I search 12 crystals that contain titanium for a volume per atom of 12.7 Å³ ± 0.2 Å³, calculating one candidate after another with PBEsol in Quantum ESPRESSO. The mean atomic mass is already known for each candidate, as listed below.

```
candidate           mean atomic mass (u)
TiTaPb2O6 (P4/mmm)                 73.92
TiAlInP3 (P3m1)                    47.10
TiMoN2 (P4/mmm)                    42.96
TiWPS (P-6m2)                      73.69
Mg4ZrTiO8 (C2/m)                   26.02
CaTiO3 (Pnma)                      27.19
Na2TiO3 (Immm)                     23.64
Ti3GeO8 (P-4m2)                    28.69
HfTiN2 (P-6m2)                     63.59
Sr3TiNb2O9 (P-3m1)                 42.70
SrMgHfTiO6 (Pmm2)                  43.43
TiPd2Ir (Heusler)                 113.23
```

For crystals that contain titanium, earlier results show mean atomic mass and volume per atom mostly rising together: a higher mean atomic mass usually means a larger volume per atom. I pick candidates accordingly.

I start with TiPd2Ir, which gives 14.8 Å³. The result is above the target. Next is TiTaPb2O6, whose mean atomic mass is lower at 73.92 u. It gives 12.7 Å³. This is the crystal I was looking for, so the search ends here.